At which biaxial strain in the (001) plane does the Fermi velocity of ZnCu2 (I4/mmm) come to 11.061 ×10⁵ m/s, within 0.040 ×10⁵ m/s? I answered this with calculations using revPBE in GPAW. Only -1, 0, +1 and +2 % can be used as settings.

A first run at +2 % results in 11.385 ×10⁵ m/s.

First run: an extreme setting, and the value is too high. There is nothing further out in that direction, so the search moves the other way. 0 % gives 10.787 ×10⁵ m/s.

A linear estimate from the last two points gives about +0.9 %, so I chose the nearest available setting, +1 %. This yields 11.068 ×10⁵ m/s.

The value is within the tolerance, so the search was complete after three runs.

I summarize every run from this section in the following table, in the order in which it was made.

| strain (%) | mean Fermi velocity (×10⁵ m/s) |
|---|---|
| 2 | 11.385 |
| 0 | 10.787 |
| 1 | 11.068 |